The aim is to find, among 15 crystals that contain copper, one with a formation energy of -2.3250 eV/atom within 0.0900 eV/atom. Candidates are calculated one at a time with LDA in VASP 6.6.1.

The following table lists the mean atomic mass of each candidate, which is already known.

| candidate | mean atomic mass (u) |
|---|---|
| Al8Co6CuPt (Pmmm) | 51.76 |
| InCuAg (P3m1) | 95.41 |
| Ta3Co2Cu (P4/mmm) | 120.71 |
| AlCu6Pt (R-3m) | 75.42 |
| GaCu (P3m1) | 66.63 |
| Al4CuW (I4/mmm) | 59.22 |
| CoNiCuPt (Pmmm) | 94.06 |
| TaNbCu2O6 (R-3) | 49.69 |
| AlCuPbAs2 (Pmmm) | 89.51 |
| Ti2CoCu (P2_1/m) | 54.55 |
| CoNiCu (P3m1) | 60.39 |
| Sr2Cu3Cl2O4 (I4/mmm) | 45.52 |
| Li3Cu2SbO6 (C2/m) | 30.47 |
| LiNiCu2 (P4/mmm) | 48.18 |
| V4FeCuO12 (P-1) | 28.62 |

Previous calculations on crystals that contain copper show a tendency for the formation energy to be higher when the mean atomic mass is higher, and this informs the selection.

Starting with CoNiCuPt, the result is 0.0217 eV/atom. This is too high, so a crystal with a lower mean atomic mass is taken next: V4FeCuO12, whose mean atomic mass is 28.62 u. It gives -2.2936 eV/atom. This matches the target of -2.3250 eV/atom within the tolerance, so the search is complete.